The task is to find the share of Zn replaced by Cd that brings the mean nearest-neighbour distance of Zn3Sb2P4 (P-43m) to 2.607 Å within 0.001 Å. I use PBE in the unnamed plane-wave code for each run. For the calculations, I am limited to 0, 33.3, 66.7 and 100 %.

A first run at 66.7 % yields 2.610 Å.

The value is above the target. To learn which direction lowers it, I run a second point at 0 % and get 2.583 Å.

Between 0 % and 66.7 % the result passes the target, so my next run is at 33.3 %. It yields 2.603 Å.

The target of 2.607 Å lies between the results for 33.3 % and 66.7 %, which are neighbouring settings, but neither result is within the tolerance. The closest is 66.7 %, with 2.610 Å. A straight line between the two results reaches the target at about 52 %.